**Selecting crystals of space group Cm by effective electron mass**

Which of 11 crystals of space group Cm has an effective electron mass of 0.39 mₑ, within 0.01 mₑ? Candidates are calculated one after another with r2SCAN in VASP. Known values of the band gap from earlier calculations are collected for all candidates here.

| candidate | band gap (eV) |
|---|---|
| BaSr3Sn2O8 | 3.55 |
| Al3Ga3Sb2As4 | 1.04 |
| Zn3HgTe3Se | 0.74 |
| ZnCdHgTe3 | 0.68 |
| AlGa2In3As6 | 0.47 |
| Sc2Sn2Se5 | 0.73 |
| Zn2CdTe2Se | 1.23 |
| Ga3AsP2 | 1.45 |
| Al2GaInP4 | 1.78 |
| Si5Ge3Sn2 | 0.30 |
| ScAl2GaN4 | 3.54 |

Within crystals of space group Cm, earlier results link a larger band gap to a larger effective electron mass in most cases, which guides the choice of candidates.

Zn3HgTe3Se comes first. Its effective electron mass is 0.08 mₑ. The value is below the target. A candidate with a larger band gap, Al2GaInP4 at 1.78 eV, gives 0.34 mₑ. With the result too low, ScAl2GaN4 is chosen for its larger band gap of 3.54 eV. It returns 0.30 mₑ. ScAl2GaN4 does not follow the rule of thumb: its result lies further from the target. The band gap is only part of the picture. Since the result falls short of the target, BaSr3Sn2O8 follows, its band gap being larger at 3.55 eV. The result is 0.39 mₑ. Here the crystal that was looked for is found, and no further candidates are needed.